Setting pressure for a target mean nearest-neighbour distance in CoGe2 (Cmce)

The question is at which pressure the mean nearest-neighbour distance of CoGe2 (Cmce) reaches 2.4198 Å, within 0.0020 Å. Calculations with PET-OMAD-S in UPET answer it. The permitted settings are 0, 2, 4 and 8 GPa. Runs at other settings are not possible.

The first run, at 0 GPa, gives 2.4418 Å. The value so far is too high. It is known that pressure usually brings the atoms closer together. The next setting is chosen on the side this points to. That setting is 2 GPa. It gives 2.4299 Å. A straight line through the two latest points reaches the target at roughly 3.7 GPa. The setting 4 GPa comes closest. The run there gives 2.4189 Å. The result matches the target of 2.4198 Å within the tolerance. The search stops after three runs.

Table of runs, in order of calculation:

| pressure (GPa) | mean nearest-neighbour distance (Å) |
|---|---|
| 0 | 2.4418 |
| 2 | 2.4299 |
| 4 | 2.4189 |